Locating, among films with (110) faces, a crystal of given electron affinity

The question here is which of 10 films with (110) faces has an electron affinity of 4.04 eV, to within 0.09 eV. I calculated the electron affinity of the candidates one after another with HSE06@PBE, using GPAW. Before these calculations, I had relaxed all structures with r2SCAN.

The following table gives the previously calculated band gap for each candidate.

```
candidate      crystal structure             film  band gap (eV)
SiO2(110)                 rutile           11.9 Å          6.075
Na2Se(110)          antifluorite            9.7 Å          2.905
RbNaF2(110)               P4/mmm            7.9 Å          6.330
SiGe(110)            zinc blende  7.8 Å, H-capped          1.849
Si2N2O(110)               Cmc2_1            4.7 Å          4.872
Rb2ICl(110)               P4/mmm            8.8 Å          4.446
GaAs(110)            zinc blende            8.0 Å          1.650
GeSnSe2(110)              Cmc2_1            8.3 Å          1.238
Ba2YNbO6(110)              Fm-3m            5.9 Å          3.683
CdSnP2(110)                I-42d            8.3 Å          1.569
```

Among films with (110) faces, a larger band gap has in earlier calculations mostly gone together with a smaller electron affinity, and I relied on this to choose the next candidate. The search opened with RbNaF2(110), which yielded 0.84 eV. The result lies below the target, which calls for a smaller band gap. I took CdSnP2(110), at 1.569 eV, and its calculation gave 4.09 eV. With this result inside the tolerance, I identified this crystal as the one sought.